Among 13 crystals of space group R-3c, I searched for the one whose minimum direct gap is 3.71 eV, with a tolerance of 0.20 eV. I calculated the minimum direct gap for each candidate in turn using HSE06@PBE in GPAW. For the geometry of each crystal I used structures relaxed earlier with PBEsol. The candidates and their known mean atomic mass are given in the following table.

```json
[
  {"candidate": "Ca4PtO6", "mean atomic mass (u)": 41.0},
  {"candidate": "Ca4PdSe6", "mean atomic mass (u)": 67.3},
  {"candidate": "LiZn3SbO6", "mean atomic mass (u)": 38.3},
  {"candidate": "TeO3", "mean atomic mass (u)": 43.9},
  {"candidate": "MgSiO3", "mean atomic mass (u)": 20.1},
  {"candidate": "Al2Se3", "mean atomic mass (u)": 58.2},
  {"candidate": "GaBO3", "mean atomic mass (u)": 25.7},
  {"candidate": "Al2O3", "mean atomic mass (u)": 20.4},
  {"candidate": "CdGeO3", "mean atomic mass (u)": 46.6},
  {"candidate": "In2S3", "mean atomic mass (u)": 65.2},
  {"candidate": "Al2S3", "mean atomic mass (u)": 30.0},
  {"candidate": "Cs6Cl4O", "mean atomic mass (u)": 86.8},
  {"candidate": "LuBO3", "mean atomic mass (u)": 46.8}
]
```

Among crystals of space group R-3c, a higher mean atomic mass mostly goes with a smaller minimum direct gap, according to earlier results. This helped me decide which candidate to try.

1. The search started with TeO3, whose minimum direct gap turned out to be 2.70 eV.
2. This was too low, so I chose a crystal with a lower mean atomic mass next: LiZn3SbO6, whose mean atomic mass is 38.3 u. It gave 3.27 eV.
3. The straight line through the two most recent results meets the target at a mean atomic mass of about 34.0 u. The nearest candidate still left was Al2S3 (30.0 u), which gave 3.71 eV.

That meets the target of 3.71 eV within the tolerance, so this is the crystal I wanted, found after three runs.